Screening crystals of space group Immm for a target formation energy

This section searches 13 crystals of space group Immm for one with a formation energy of -1.1340 eV/atom, within 0.0700 eV/atom, calculating one candidate at a time with PBE in VASP.

From earlier calculations, the mean nearest-neighbour distance of every candidate is already known, as listed below.

```
candidate  mean nearest-neighbour distance (Å)
Lu2In3N5                                  2.35
Hf2TiS6                                   2.59
TaW3Si8                                   2.64
Co2NiSi6                                  2.32
ZnPb2Se3                                  2.83
Sc2InN3                                   2.25
AlW3                                      2.69
Zr4Hf3N7                                  2.26
TiW3Si8                                   2.62
HfTi4N5                                   2.13
Zr2HfN3                                   2.27
Hf2MoN3                                   2.21
Co3Cu2                                    2.44
```

Among crystals of space group Immm, a larger mean nearest-neighbour distance has mostly gone with a higher formation energy in earlier results, and the search uses this as a guide.

Starting with Co3Cu2, the calculation gives 0.1019 eV/atom.

Since the result is too high, the next candidate has a smaller mean nearest-neighbour distance. HfTi4N5, with 2.13 Å, gives -1.7255 eV/atom.

The next candidate, Lu2In3N5, has a larger mean nearest-neighbour distance (2.35 Å), as the last result was too low. It gives -0.5642 eV/atom.

A straight line through the last two results puts the target at a mean nearest-neighbour distance of about 2.24 Å. Of the candidates left, Sc2InN3 comes nearest (2.25 Å), and it gives -1.1311 eV/atom.

That is close enough to -1.1340 eV/atom, so the search stops after four runs.